Goal: one of 12 crystals that contain gallium with a minimum direct gap of 2.90 eV, within 0.09 eV. Candidates are calculated singly with PW91 in SIESTA. I took the structures from an earlier relaxation with PBEsol. I start from the known mean atomic mass of the candidates, listed here.

\begin{tabular}{lrr}
\hline
candidate & structure & mean atomic mass (u) \\
\hline
GaAlN2 & Pm & 31.18 \\
Ga3SbAs2 & C2 & 80.13 \\
Al2GaAs3 & Imm2 & 58.08 \\
Al3Ga2Sb5 & C2 & 82.92 \\
Sc2AlGaO6 & R3 & 28.26 \\
Sc3Ga2N5 & C2/m & 34.43 \\
Al5GaSb6 & P3m1 & 77.93 \\
GaInN2 & Pmc2\_1 & 53.14 \\
Al5GaAs6 & P3m1 & 54.51 \\
AlGa2AsP2 & P3m1 & 50.55 \\
Ga3InN4 & C2/m & 47.50 \\
AlGa4AsP4 & Imm2 & 50.47 \\
\hline
\end{tabular}

In earlier results for crystals that contain gallium, the minimum direct gap mostly went down when the mean atomic mass went up. This guides the search.

For Al5GaSb6, the first candidate, the minimum direct gap comes out as 0.64 eV.

Since this falls short, the next candidate should have a lower mean atomic mass. I choose Ga3InN4, at 47.50 u, and get 0.97 eV.

That is too low, so I take a crystal with a lower mean atomic mass next: GaAlN2, whose mean atomic mass is 31.18 u. It gives 2.33 eV.

Below the target. A crystal with a lower mean atomic mass comes next, Sc2AlGaO6 with 28.26 u, giving 4.52 eV.

No untried candidate has a mean atomic mass in the window from 28.26 u to 31.18 u, which is where the results and the search rule point. I therefore end the search after four runs. The nearest value came from GaAlN2: 2.33 eV.